### Which biaxial strain in the (100) plane gives Si6Ge7Sn (C2) the wanted volume per atom

The volume per atom of Si6Ge7Sn (C2) is to be brought to 22.115 Å³ (tolerance 0.030 Å³) by varying the biaxial strain in the (100) plane. Each run uses PBEsol in the unnamed code. Settings that can be run are limited to -1, -0.5, 0, +0.5 and +1 %.

Run 1, at +0.5 %, gives 22.265 Å³.

Current value: too high. Since stretching a crystal usually gives it more volume, the next setting is −0.5 %. Result: 21.977 Å³.

A linear estimate gives about −0.02 %. Run at 0 %, nearest possible: 22.121 Å³.

The target was 22.115 Å³, and this result is within tolerance. Done.

For reference, the full sequence of runs is tabulated below.

```
strain (%)  volume per atom (Å³)
0.5                       22.265
−0.5                      21.977
0                         22.121
```